**Selection of a crystal with a given longitudinal speed of sound from a set of crystals of space group I4/mmm**

Among 10 crystals of space group I4/mmm, the one with a longitudinal speed of sound of 3.91 km/s, within 0.20 km/s, is sought. The longitudinal speed of sound is calculated for one candidate at a time with SevenNet-l3i5 in SevenNet. Values of mean nearest-neighbour distance from earlier calculations are given below for all candidates.

| candidate | mean nearest-neighbour distance (Å) |
|---|---|
| Na2CuO2 | 2.0120 |
| Zr3C2N | 2.3368 |
| K2Na2I2O | 2.6160 |
| Hf3C2N | 2.2936 |
| Ti5In2CoN2 | 2.2256 |
| Li5Br4Cl | 2.6477 |
| In2TeO2 | 2.4256 |
| Ti3C2N | 2.1469 |
| La2ScO2 | 2.7261 |
| PtRhRu2 | 2.7217 |

In earlier results for crystals of space group I4/mmm, the mean nearest-neighbour distance and the longitudinal speed of sound mostly change in opposite directions. This relation, limited to crystals of space group I4/mmm, served as a guide in the search.

The calculation for La2ScO2, chosen as the first candidate, gives 3.69 km/s.

As the value falls short of the target, a candidate with a smaller mean nearest-neighbour distance is chosen, namely Li5Br4Cl (2.6477 Å), which yields 3.93 km/s.

This crystal is thus the one sought, and no further candidates were calculated. In total, two runs were made.